**Screening crystals that contain lead for a target volume per atom**

Which of 15 crystals that contain lead reaches a volume per atom of 13.027 Å³, within 0.700 Å³? To answer this, I computed the volume per atom of one candidate at a time with r2SCAN in VASP 6.6.1. The mean atomic mass of each candidate is already known and is listed in the table below.

```
candidate        structure  mean atomic mass (u)
AuSn2Pb2              Ccc2                 169.8
Al3Pd4Pb                R3                  89.2
La2ZrPbO6           P4/mmm                  67.2
MgHfTiPbO6           F-43m                  55.4
NbRhPb        half-Heusler                 134.3
Ba2SnPbO6            Fm-3m                  69.7
HfPbO3                Amm2                  86.7
Cs4CaPb3Br12         Im-3m                 107.6
Cu2HgPbSeS3             P1                  88.8
LiPb             CsCl type                 107.1
PbSb                P6/mmm                 164.5
SnPbSO2             P4/mmm                  78.0
BaTi2PbO6           P4/mmm                  53.6
Ga2Pb            CdI2 type                 115.5
ZrHf2Pb3O9            Amm2                  80.9
```

The choice of candidates was guided by earlier results for crystals that contain lead, in which a higher mean atomic mass was mostly accompanied by a larger volume per atom.

I began with PbSb and found a volume per atom of 30.499 Å³. The value exceeds the target. I therefore chose a candidate with a lower mean atomic mass, namely HfPbO3 (86.7 u), and obtained 14.184 Å³. A straight line through the last two results puts the target at a mean atomic mass of about 81.2 u. Of the remaining candidates, ZrHf2Pb3O9 comes closest, at 80.9 u, and it gave 14.351 Å³. The result for ZrHf2Pb3O9 moved away from the target, contrary to the rule of thumb, so the mean atomic mass is evidently not all that matters. I continued the search nonetheless. With the result too high, I selected SnPbSO2, which has a lower mean atomic mass of 78.0 u. It yielded 16.874 Å³. With SnPbSO2, the value went the wrong way, despite the rule of thumb. I conclude that the mean atomic mass is not all that counts, and I continued with the remaining candidates. With the result too high, I selected MgHfTiPbO6, which has a lower mean atomic mass of 55.4 u. It yielded 12.594 Å³. This crystal is therefore the one I was looking for.